# Identifying a crystal with a target shear modulus among crystals of two elements

Which of 12 crystals of two elements has a shear modulus of 14.3 GPa, within 3.0 GPa? We calculated the shear modulus with RPBE in the unnamed code, one candidate at a time. For each candidate, the mean nearest-neighbour distance is already available from earlier calculations and is given in the table below.

```
candidate,mean nearest-neighbour distance (Å)
ZrO2 (P4_2/mnm),2.1264
LaAs (rock salt),3.1242
BAs (zinc blende),2.0963
InAs (zinc blende),2.7087
AlAs (zinc blende),2.4992
LaAs (NiAs type),3.1618
LaAs (P6_3/mmc),3.0390
ZrO2 (Pca2_1),2.0779
LaAs (zinc blende),2.9761
ZrO2 (I4_1/amd),2.0959
GaAs (zinc blende),2.5132
SiGe (zinc blende),2.4428
```

Among crystals of two elements, a larger mean nearest-neighbour distance has mostly been found together with a lower shear modulus in earlier results, and the selection of candidates was guided accordingly.

1. The search started with SiGe, whose shear modulus comes out as 55.2 GPa.
2. To lower the result, we selected a crystal with a larger mean nearest-neighbour distance: LaAs (P6_3/mmc), at 3.0390 Å. Its calculation yields 12.8 GPa.

With the tolerance met, this crystal is identified as the one sought.